**Pressure required for a target lattice parameter c in Ag2PdPbO4 (I-4m2)**

For Ag2PdPbO4 (I-4m2), runs with MACE-MPA-0 in MACE were used to locate the pressure that gives a lattice parameter c of 10.319 Å ± 0.020 Å. The search is restricted to the computed settings, namely 0, 1.5, 3 and 4.5 GPa.

The first run, at 0 GPa, gives 10.777 Å.

As pressure usually shortens the lattice parameters, and the value obtained so far was too high, the search continued with 3 GPa. The result was 10.470 Å.

On a straight line through the last two results, the target lies at approximately 4.5 GPa. At 4.5 GPa, the closest available setting, the value is 10.330 Å.

The result is close enough to 10.319 Å, so no further runs are needed. The search took three runs.